At which pressure does MgAu (CsCl type) have a mean nearest-neighbour distance of 2.75 Å, within 0.01 Å? To be answered by PBEsol calculations in Quantum ESPRESSO. Runs are available only at 0, 4, 8 and 12 GPa.

Initial setting 4 GPa, result 2.78 Å. 8 GPa was chosen next because pressure usually brings the atoms closer together and the value so far is too high. It gives 2.75 Å. That meets the tolerance. No further runs needed.